**Which strain along [001] under uniaxial stress gives Ga3AlN4 (Cm) the wanted density**

Calculations with PET-OMAD-S in UPET serve to determine the strain along [001] under uniaxial stress at which Ga3AlN4 (Cm) reaches a density of 5.47 g/cm³, within 0.01 g/cm³. The accessible settings are limited to -2.4, -1.2, 0, +1.2 and +2.4 %, and no intermediate values can be run.

The search starts at 0 %, which gives 5.44 g/cm³.

Because stretching a crystal usually lowers its density, a value that is too low indicates which side to search next. The choice is −2.4 %, giving 5.50 g/cm³.

Next, a linear estimate through the last two runs gives about −1.2 %, so the run is made at −1.2 %, the nearest available. It gives 5.47 g/cm³.

Here the result falls within the tolerance, which concludes the search.